SnF4 (I4/mmm): choosing the biaxial strain in the (001) plane to reach a target volume per atom

We want to find the biaxial strain in the (001) plane at which SnF4 (I4/mmm) has a volume per atom of 13.01 Å³, give or take 0.04 Å³. The runs use r2SCAN+D3(BJ) in GPAW. For this question the available settings are -1.6, -0.8, 0, +0.8 and +1.6 %. Intermediate values cannot be run.

Our starting point is -0.8 %, which gives 12.58 Å³. The result so far is too low, and stretching a crystal usually gives it more volume. On that basis the search continues with 0 %, which returns 12.78 Å³.

Drawing a straight line through the last two results, we expect the target at about +0.92 %. The nearest setting we can use is +0.8 %, and it gives 13.00 Å³. The result lies within the tolerance, which completes the search after three runs.